For Si5GeN8 (R-3m), which biaxial strain in the (0001) plane gives a density of 4.12 g/cm³, to within 0.01 g/cm³? Calculations with GFN1-xTB, run in tblite, will tell us. Calculations can only be run at the following settings: 0, +0.8, +1.6 and +2.4 %.

At 0 %, the first calculation gives 4.19 g/cm³.

Our value is too high. It is known that stretching a crystal usually lowers its density, so the search continues with +1.6 %. This gives 4.09 g/cm³.

A linear estimate from the last two runs puts the target at about +1.12 %. The nearest setting we can use is +0.8 %, giving 4.14 g/cm³.

Between +0.8 % and +1.6 % the result passes through 4.12 g/cm³, but neither setting gives a value within the tolerance. The nearer one is +0.8 %, with 4.14 g/cm³. On a straight line between the two results, the target would sit at approximately +1.12 %.

The table below lists every run described above, in the order in which they were carried out.

| strain (%) | density (g/cm³) |
|---|---|
| 0 | 4.19 |
| 1.6 | 4.09 |
| 0.8 | 4.14 |